A target density among crystals with the cubic Laves structure

Among 10 crystals with the cubic Laves structure, I look for one with a density of 8.2 g/cm³, allowing 0.3 g/cm³ either way. Each candidate is calculated separately with PBE in the unnamed code.

I do not need to calculate the mean atomic mass. It is known for all candidates and listed here.

| candidate | mean atomic mass (u) |
|---|---|
| ZnAg2 | 93.7 |
| Os2N | 131.5 |
| TaSi2 | 79.0 |
| W2Cl | 134.4 |
| BSe2 | 56.3 |
| Au2Ge | 155.5 |
| Ga2Pt | 111.5 |
| Ru2Sn | 106.9 |
| Zr2Ge | 85.0 |
| K2Ti | 42.0 |

I choose the next candidate using a trend from earlier results: in crystals with the cubic Laves structure, a higher mean atomic mass mostly comes with a higher density.

The first candidate is Au2Ge. Its density comes out as 12.8 g/cm³. The result lies above the target. Next I take Ga2Pt, with a lower mean atomic mass of 111.5 u, and obtain 11.3 g/cm³. That is too high, so I turn to a crystal with a lower mean atomic mass: Zr2Ge, whose mean atomic mass is 85.0 u. It gives 6.6 g/cm³. If I draw a straight line through the last two results, the target falls at a mean atomic mass of about 94.0 u. The closest remaining candidate is ZnAg2, at 93.7 u, and it yields 8.1 g/cm³. This is the crystal I was looking for, so the search ends here.